Which of 14 crystals of space group Cm has a band gap of 0.90 eV, within 0.10 eV? We calculate the band gap for one candidate at a time, with TPSS in VASP. Before these calculations we relax all structures with PBEsol.

Each candidate comes with a known mean atomic mass, listed below.

```
candidate     mean atomic mass (u)
Ge3PbSe4                        93
Sc2GaInO6                       37
AlInB2Sb4                       81
Zn10TeSe8S                      72
GaBPN                           31
TiVSiGe                         50
Al3Ga2BSb6                      80
ScAl4InN6                       29
B3PN2                           15
WMoAs2P2                        82
Ge2TeS                          76
Ge2Sb2Te3Se2                   103
AlGa2InS6                       47
MgHfAl4N6                       33
```

Earlier results for crystals of space group Cm show that those with a higher mean atomic mass mostly have a smaller band gap. We use this to guide the choice.

First we calculate WMoAs2P2. We get 0.00 eV. Below the target. Next comes TiVSiGe, with a lower mean atomic mass of 50 u. It gives 0.00 eV. Too low. ScAl4InN6 has a lower mean atomic mass, 29 u. Its result is 2.86 eV. A straight line through the last two results puts the target at a mean atomic mass of about 43 u. AlGa2InS6 comes nearest among those left, with 47 u. It gives 1.37 eV. We stop the search after four runs. The results and the rule behind the search say that the wanted crystal should have a mean atomic mass between 47 u and 50 u. None of the untried candidates lies there. Among the crystals tried, AlGa2InS6 comes closest, at 1.37 eV.